**Searching over pressure for a target minimum direct gap in ZnS (wurtzite)**

Using HSE06 in VASP, I searched for the pressure that brings the minimum direct gap of ZnS (wurtzite) to 4.26 eV, within 0.03 eV. All structures come from an earlier relaxation with PBEsol, and I used them as they were. The available settings are 0, 4, 8 and 16 GPa. No runs are possible between or beyond these values.

The search began at 0 GPa, with a result of 3.56 eV.
The first run, made at the limit of the available settings, produced a value that was too low. All remaining candidates therefore lay on one side of it, and of these I took 4 GPa, which gave 3.78 eV.
The last two runs put the target at about 12.7 GPa on a straight line. At 16 GPa, the nearest available setting, I got 4.25 eV.
Since this lies within the tolerance, no further runs were needed. The search took three runs in total.